This search covers 11 films with (11-20) faces and targets an ionisation energy of 5.4 eV within 0.1 eV. The ionisation energy is calculated for each candidate in turn, with PBE in GPAW 26.7.0.

From earlier calculations, the candidates have the following values of band gap.

```
candidate          crystal structure   film  band gap (eV)
LiHF2(11-20)                    R-3m  9.1 Å            7.5
TaSiC2(11-20)                    R3m  6.4 Å            0.2
MgPbTeSe(11-20)                  R3m  6.4 Å            0.8
MnCdS2(11-20)                    R3m  4.1 Å            0.6
ScInO3(11-20)                    R3c  5.5 Å            1.9
In3SbAsN(11-20)                 P3m1  4.2 Å            1.3
KIn2AgSe2(11-20)               P-3m1  8.1 Å            0.6
Ba2AgAuBi2(11-20)              P-6m2  5.0 Å            0.7
GaAuTe2(11-20)                   R3m  4.5 Å            1.6
AlGaInAs3(11-20)                P3m1  6.2 Å            0.5
CaCN2(11-20)                    R-3m  3.7 Å            3.5
```

Since earlier results for films with (11-20) faces mostly pair a larger band gap with a higher ionisation energy, we choose candidates accordingly.

ScInO3(11-20) comes first, and its ionisation energy is 6.5 eV.

The result is above the target. Next is TaSiC2(11-20), with a smaller band gap of 0.2 eV, giving 4.2 eV.

By a linear estimate the target lies at a band gap of about 1.1 eV. In3SbAsN(11-20) (1.3 eV) is the nearest candidate left and gives 5.1 eV.

Drawing a straight line through the latest two results gives a band gap of about 1.7 eV. We calculate GaAuTe2(11-20) (1.6 eV) and obtain 5.4 eV.

This is the crystal we were after, which completes the search.